At which thickness of a film with (11-20) faces does the mean nearest-neighbour distance of Ba2N (R-3m) reach 2.482 Å, within 0.003 Å? r2SCAN calculations in VASP 6.6.1 are used to find out. Runs are available only at 5.9, 7.8, 9.8 and 11.8 Å.

Run 1 at 11.8 Å: 2.542 Å. A run at one limit of the range gave a value that is too high. The search can only move inward from there. Next comes 9.8 Å, with a result of 2.534 Å.

The last step went the right way but not far enough, so the next run is at 7.8 Å. It gives 2.512 Å. Moving on in the same direction to 5.9 Å gives 2.480 Å. This is within the tolerance, and the search ends.